## Searching crystals of three elements for a given maximum zone-centre phonon frequency without LO shift

Here the task is to find, among 12 crystals of three elements, a crystal whose maximum zone-centre phonon frequency without LO shift is 344.2 cm⁻¹, with a tolerance of 20.0 cm⁻¹. Each candidate is calculated separately with r2SCAN+rVV10, running the unnamed code. I start from the volume per atom of the candidates, which is known from earlier calculations:

| candidate | structure | volume per atom (Å³) |
|---|---|---|
| SnPb2I6 | P-3m1 | 41.77 |
| In2PN | Pmc2_1 | 19.97 |
| MoSnS4 | P2/m | 20.91 |
| GeSnSe2 | Pmc2_1 | 25.42 |
| Ga2CCl2 | P-3m1 | 15.84 |
| NbMoTe4 | P-6m2 | 26.43 |
| MgBe3O4 | I-42m | 7.89 |
| YNiBi | half-Heusler | 22.06 |
| WMoO4 | P-6m2 | 11.27 |
| Sn2SeS | R-3m | 25.46 |
| CdZnS2 | P3m1 | 22.08 |
| MgPb3O4 | P4/mmm | 16.85 |

Within crystals of three elements, earlier results point to a trend: the volume per atom and the maximum zone-centre phonon frequency without LO shift mostly move in opposite directions. I choose the next candidate with this in mind.

My first choice is MgPb3O4, with a result of 622.7 cm⁻¹. That is too high, so I turn to a crystal with a larger volume per atom: NbMoTe4, at 26.43 Å³. It gives 278.9 cm⁻¹. A linear estimate from the last two runs gives a volume per atom of about 24.61 Å³. The closest candidate still available is GeSnSe2, at 25.42 Å³, and it comes out at 222.6 cm⁻¹. With GeSnSe2 the value went the wrong way, contrary to the rule of thumb. Clearly the volume per atom does not decide everything, and the search continues. Since the value lies below the target, I choose a crystal with a smaller volume per atom. This is MoSnS4 (20.91 Å³), which gives 346.9 cm⁻¹. The result lies within the tolerance of the target, which makes this the crystal I wanted.